## Matching a required Drude plasma energy within a set of crystals of two elements

Let us find, among 13 crystals of two elements, one whose Drude plasma energy is 4.8 eV within 0.2 eV. We calculate the candidates one by one with optB88-vdW in SIESTA 5.4.2. The table below lists the Fermi velocity of each candidate, known from earlier calculations.

| candidate | structure | mean Fermi velocity (×10⁵ m/s) |
|---|---|---|
| AgPd | WC type | 6.4 |
| AlRh | CsCl type | 5.4 |
| CaSi2 | R-3m | 4.1 |
| HfN | rock salt | 10.8 |
| Ag2Pt | CdI2 type | 8.7 |
| TaS2 | R-3m | 4.9 |
| LiZn | Fd-3m | 10.1 |
| MgAg | CsCl type | 13.1 |
| CuAg | WC type | 11.7 |
| Cu2Pt | CdI2 type | 8.4 |
| NbS2 | R-3m | 4.1 |
| ZrH2 | I4/mmm | 4.2 |
| TaAl | P4/mmm | 6.0 |

Earlier results for crystals of two elements show that those with a higher Fermi velocity mostly have a higher Drude plasma energy. We use this to guide the choice.

1. Our first calculation is for MgAg, and it gives a Drude plasma energy of 8.6 eV.
2. That's above the target. Next is Cu2Pt, whose Fermi velocity is lower at 8.4 ×10⁵ m/s, and it gives 7.1 eV.
3. Too high a result points to a lower Fermi velocity, and TaS2, at 4.9 ×10⁵ m/s, is calculated next, yielding 4.5 eV.
4. Drawing a straight line through the last two points, we expect the target near a Fermi velocity of 5.3 ×10⁵ m/s. The closest candidate left is AlRh, at 5.4 ×10⁵ m/s. Its result is 4.9 eV.

That matches the target of 4.8 eV, so the search ends with this crystal.